At what biaxial strain in the (001) plane does the volume per atom of In2SbAs (P-4m2) come to 31.637 Å³, within a tolerance of 0.030 Å³? This is settled by calculations at the PET-OMAD-S level in UPET 0.3.1. Calculations are, however, available only at 0, +1, +2 and +3 %, so the answer must be drawn from these settings alone.

The first run, at 0 %, gives 31.355 Å³. Because stretching a crystal usually gives it more volume, a value that is too low indicates which side of the range to explore. The next run, at +1 %, yields 31.621 Å³. As this is within the tolerance of the target, the search is complete, having required two runs in all.